### Picking out one of the crystals of four elements by its maximum zone-centre phonon frequency without LO shift

Out of 11 crystals of four elements, which one has a maximum zone-centre phonon frequency without LO shift of 556 cm⁻¹, within 20 cm⁻¹? We calculate maximum zone-centre phonon frequency without LO shift one candidate at a time with MACE-MPA-0+D3(BJ) in MACE.

The table below collects the volume per atom of the candidates, as found in earlier calculations.

| candidate | structure | volume per atom (Å³) |
|---|---|---|
| SiGeSn2O8 | R3m | 23.998 |
| GaInAsP | Pmm2 | 24.328 |
| HfGe2SnO8 | I-4 | 10.459 |
| Li2HgSiTe4 | I-42m | 29.503 |
| Ga2InBiO6 | R3 | 11.741 |
| Li2TaSbO6 | R3 | 11.183 |
| NaTiCuN2 | P-4m2 | 13.827 |
| LaIn2PO6 | P-3m1 | 14.372 |
| In6Te2Se3S | Cm | 31.429 |
| Mo4Te6SeS | Pm | 23.201 |
| HfPtSe3S | Pm | 21.702 |

In crystals of four elements, the trend from earlier results is that the maximum zone-centre phonon frequency without LO shift is mostly lower where the volume per atom is larger. We'll let that guide the choice.

Our first calculation is for Mo4Te6SeS, and it gives 358 cm⁻¹.

Since the result is below the target, we pick LaIn2PO6 with its smaller volume per atom of 14.372 Å³. That gives 567 cm⁻¹.

That's within the tolerance of the target, so we have found our crystal.